Sought: one of 13 silver-doped crystals with a change in volume per atom of 0.666 %, within 0.100 %. Candidates are calculated one at a time with MACE-MPA-0 in MACE 0.3.16. The table gives the distance to the site's neighbours of every candidate from earlier calculations.

```
candidate   crystal structure                      defect  mean distance to neighbours (Å)
CoRu2Sn               Heusler  Ag-doped, cell of 32 atoms                           2.7277
Mg2Cd4SeS5               P3m1  Ag-doped, cell of 36 atoms                           2.6155
Al3NiPtRh                Amm2  Ag-doped, cell of 24 atoms                           2.6993
Sr2MgSO6                Fm-3m  Ag-doped, cell of 40 atoms                           2.2451
CuPt                     R-3m  Ag-doped, cell of 32 atoms                           2.7286
Cu3Sn2Bi                P-3m1  Ag-doped, cell of 36 atoms                           2.7442
MgCd3O4                  Amm2  Ag-doped, cell of 32 atoms                           2.3642
Zr2Pt2SiGe                R3m  Ag-doped, cell of 24 atoms                           2.6882
AlCuO2               P6_3/mmc  Ag-doped, cell of 32 atoms                           2.0525
PtS                  P4_2/mmc  Ag-doped, cell of 32 atoms                           2.4558
Mg2Zn3O5                  R3m  Ag-doped, cell of 30 atoms                           2.2525
SrCu2O2              I4_1/amd  Ag-doped, cell of 30 atoms                           2.8295
LiIn2Ru               Heusler  Ag-doped, cell of 32 atoms                           2.7937
```

Among silver-doped crystals, those with a larger distance to the site's neighbours have mostly had a smaller change in volume per atom in earlier results, and the search uses this.

Ag-doped Sr2MgSO6 is calculated first and gives 3.428 %. The value lies above the target, so Ag-doped LiIn2Ru is chosen for its larger distance to the site's neighbours, 2.7937 Å. It yields -0.716 %. The last two results, joined by a straight line, suggest a distance to the site's neighbours of about 2.6107 Å. The nearest candidate still available is Ag-doped Mg2Cd4SeS5 at 2.6155 Å. It gives 0.438 %. The result lies below the target, so Ag-doped PtS is tried next, as its distance to the site's neighbours is smaller (2.4558 Å). It gives 0.712 %. This is within the tolerance, and the search stops at this crystal after four runs.